The volume per atom of WMoN2 (P-3m1) as a function of biaxial strain in the (0001) plane

Using PBE+rVV10L in VASP, we search for the biaxial strain in the (0001) plane at which WMoN2 (P-3m1) has a volume per atom of 10.43 Å³, to within 0.03 Å³. Calculations are available only at 0, +1.2, +2.4 and +3.6 %.

At +3.6 %, the first calculation yields 10.61 Å³.

The value so far is too high. Since stretching a crystal usually gives it more volume, the next run used +2.4 %, which gave 10.44 Å³. The search ends at +2.4 %, where the result, 10.44 Å³, agrees with 10.43 Å³ within the tolerance.